Among 11 single layers, we look for one with a work function of 5.520 eV, to within 0.060 eV. Each candidate is calculated in turn with PBE, using CP2K 2026.2. Before choosing, we list the mean nearest-neighbour distance of each candidate, which earlier calculations have already provided.

| candidate | mean nearest-neighbour distance (Å) |
|---|---|
| NbFeSe4 | 2.4632 |
| Nb3SnSe2S6 | 2.5209 |
| TaMoTe2S2 | 2.5678 |
| Ta2Nb2Te4SeS3 | 2.5828 |
| IrO2 | 2.0236 |
| ReSnS4 | 2.4313 |
| Zr2Te3Se | 2.8083 |
| TiSn2Se6 | 2.6580 |
| CrTe2 | 2.7162 |
| VS2 | 2.3712 |
| Ta2SiTe2 | 2.6590 |

Earlier results for single layers show that those with a larger mean nearest-neighbour distance mostly have a smaller work function, and this guides the choice. The search begins with CrTe2, whose work function turns out to be 4.578 eV. The value falls short, so we go to NbFeSe4, whose mean nearest-neighbour distance of 2.4632 Å is smaller. We obtain 4.788 eV. We are below the target, so we move to a smaller mean nearest-neighbour distance and take VS2 (2.3712 Å). The result is 5.484 eV. The search is complete after three runs, since this crystal meets the requirement.